Searching crystals that contain titanium for a target shear modulus

There are 11 crystals that contain titanium to choose from. We want a shear modulus of 65.43 GPa, with a tolerance of 3.00 GPa. UPET 0.3.1 computes one candidate at a time with PET-OMat-S.

Each candidate's formation energy was calculated before. The values are listed here.

```
candidate           formation energy (eV/atom)
ZrHfTiAlN (Pmma)                         -0.99
TiAlCoRh (P4mm)                          -0.74
TiCoPtMo (F-43m)                         -0.25
Ti2IrSi2 (P4/mbm)                        -0.91
HfTiCuAs3 (Pmm2)                         -0.57
TiW3Si8 (Immm)                           -0.36
TiCoNi2Ge4 (Pm)                          -0.24
TiAl3Co3W (P-4m2)                        -0.20
Ti2AlAg (P4/mmm)                         -0.19
Ti3TaNb4Ru8 (P4mm)                       -0.41
TiAlCoRh (Pmmm)                          -0.72
```

Earlier results for crystals that contain titanium show a pattern. Those with a higher formation energy mostly have a lower shear modulus. This guides the choice.

1. We start with Ti2IrSi2. The result is 106.34 GPa.
2. Too high. The next candidate needs a higher formation energy. We take HfTiCuAs3, at -0.57 eV/atom. The result is 40.07 GPa.
3. A linear estimate asks for a formation energy of about -0.70 eV/atom. Of the remaining crystals, TiAlCoRh (Pmmm) is nearest, with -0.72 eV/atom. This gives 65.03 GPa.

That is the crystal we wanted. The search took three runs.